This protocol describes a search for the biaxial strain in the (0001) plane at which the mean nearest-neighbour distance of SiC (wurtzite) equals 1.884 Å within 0.001 Å. All runs use PET-OMAD-S in UPET. The runs can only be carried out at the following settings: 0, +1, +2 and +3 %.

At +1 %, the first calculation gives 1.899 Å. Known from physics: stretching a crystal usually moves its atoms apart. With the current value too high, the search moves to 0 % and obtains 1.884 Å. That is close enough to the target, and no further run is needed.